Matching a target electron affinity among films with (11-20) faces

Among 10 films with (11-20) faces, a crystal with an electron affinity of 1.7 eV, within 0.1 eV, was sought. Candidates were calculated one after another with PBEsol in CP2K 2026.2.

Earlier calculations had already given the mean nearest-neighbour distance of every candidate. These values were as follows.

```
candidate          crystal structure                   film  mean nearest-neighbour distance (Å)
Ca2BrN(11-20)                   R-3m                  5.5 Å                                2.463
CaCuP(11-20)                P6_3/mmc                  8.0 Å                                2.445
CdSe(11-20)                NiAs type                  4.1 Å                                2.766
Al2GaIn2P5(11-20)                R3m                  4.0 Å                                2.349
AlInSbP(11-20)                  P3m1                  8.5 Å                                2.511
SrTa2O6(11-20)                 P-31m                 10.6 Å                                1.967
AlAs(11-20)                 wurtzite                 10.1 Å                                2.456
GeSnTeSe(11-20)                  R3m                 10.5 Å                                2.709
GeTe(11-20)                      R3m                  8.3 Å                                2.817
RbSrCO3F(11-20)                    –  8 Å, O at the surface                                1.844
```

Among films with (11-20) faces, a larger mean nearest-neighbour distance had mostly gone with a larger electron affinity in earlier results, and the candidates were chosen accordingly. First, Al2GaIn2P5(11-20) was calculated, giving 3.8 eV. A result that high called for a smaller mean nearest-neighbour distance. The next candidate, RbSrCO3F(11-20), with a mean nearest-neighbour distance of 1.844 Å, gave 1.7 eV. This crystal was the one sought, and no further candidates were examined.